Among 13 crystals that contain aluminium, the one with an elastic constant C11 of 250.78 GPa is to be found, to within 10.00 GPa. The candidates are calculated one at a time in VASP with LDA. Earlier calculations have provided the formation energy of all candidates. They are collected in the following table.

```
candidate	formation energy (eV/atom)
TaAl2Ni (I-4m2)	-0.222
Al2CuIr (Heusler)	-0.598
Al5AsP4 (R3m)	-0.572
AlCu (CsCl type)	-0.166
Li2AlAg (Heusler)	-0.192
AlInO3 (R32)	-2.625
AlBSbN (R3m)	-0.332
V3Al3N8 (P-6)	-1.147
Al3Cu (Cu3Au type)	-0.035
AlPd (CsCl type)	-0.917
ScAlCu2O4 (P-3m1)	-2.483
La2ScAlO6 (P4/mmm)	-3.747
Al2CoCu (P4/mmm)	-0.467
```

Earlier results for crystals that contain aluminium show that those with a higher formation energy mostly have a lower elastic constant C11. This is used to guide the choice of the next candidate. A value of 226.11 GPa is obtained for AlBSbN, the first candidate. The value is too low. The next candidate is therefore Al2CuIr, whose formation energy of -0.598 eV/atom is lower, and 215.16 GPa is found for it. The rule of thumb does not hold for Al2CuIr: its result has moved away from the target. Other factors besides formation energy must play a part, and the search is continued. A lower formation energy should bring the value up, so V3Al3N8 is chosen, with -1.147 eV/atom. Its result is 222.54 GPa. This result is too low, so a crystal with a lower formation energy is chosen next: ScAlCu2O4, whose formation energy is -2.483 eV/atom. It gives 246.80 GPa. The target, 250.78 GPa, is met within the tolerance, so the search ends with this crystal after four runs.